We determine the thickness of a film with (001) faces at which the minimum direct gap of PbCO3 (Pnma) reaches 3.117 eV within 0.004 eV, using PBE calculations in CP2K. Within this study, simulations are restricted to 4.3, 8.6, 12.8 and 17.1 Å.

We start at 4.3 Å and obtain 3.321 eV. Here the first setting, taken from one end of the range, gave too high a result. Consequently, the search moves to 8.6 Å, which gives 3.140 eV. Since the previous step did not go far enough, 17.1 Å is tried and returns 3.114 eV. Agreement with the target of 3.117 eV is within the tolerance, which concludes the search after three runs.